This report covers a search among 14 films with (10-10) faces for an electron affinity of 3.276 eV within 0.080 eV. Each candidate is calculated separately with PBEsol in GPAW 26.7.0. Earlier calculations give the following values of band gap for the candidates.

```
candidate	crystal structure	film	band gap (eV)
Si5Se2O8(10-10)	–	7 Å, Se at the surface	1.41
Ga6SbAs5(10-10)	P31m	6.1 Å	0.65
CsMgCl3(10-10)	P6_3/mmc	12.5 Å	5.15
Sc2GaInO6(10-10)	P-3m1	11.7 Å	2.01
MgTe(10-10)	P6_3mc	11.8 Å	1.93
BeS(10-10)	wurtzite	14.8 Å	3.33
ZnSe(10-10)	wurtzite	10.4 Å	1.70
SiGe(10-10)	wurtzite	6.8 Å, H-capped	0.97
MgO(10-10)	wurtzite	11.4 Å	2.89
ZnS(10-10)	P6_3mc	7.7 Å	0.97
BP(10-10)	wurtzite	13.8 Å	0.39
AlAs(10-10)	wurtzite	3.5 Å	2.41
Al6SeC3S2(10-10)	P31m	10.4 Å	1.53
InSb(10-10)	wurtzite	15.9 Å	0.39
```

Earlier results for films with (10-10) faces show that those with a larger band gap mostly have a smaller electron affinity. This guides the choice of candidates.

1. Starting with InSb(10-10), the calculated electron affinity is 4.144 eV.
2. Above target. The next candidate, Al6SeC3S2(10-10), has a larger band gap of 1.53 eV and returns 3.309 eV.

The value agrees with 3.276 eV within tolerance, which identifies this crystal as the one being searched for.